# Finding the biaxial strain in the (001) plane at which Zn3CdTe2Se2 (Pm) reaches a given density

Using VASP 6.6.1 and PBEsol, we sought the biaxial strain in the (001) plane at which the density of Zn3CdTe2Se2 (Pm) comes to 5.515 g/cm³, with a tolerance of 0.020 g/cm³. No setting other than -2.4, -1.2, 0, +1.2 and +2.4 % can be run.

A first calculation at -1.2 % yields 5.757 g/cm³. With the value too high and given that stretching a crystal usually lowers its density, the search continues at +1.2 %: 5.591 g/cm³. A linear estimate from the last two runs puts the target at about +2.3 %, so we run the closest setting, +2.4 %, and get 5.507 g/cm³. At +2.4 %, 5.507 g/cm³ meets the target of 5.515 g/cm³, after three runs.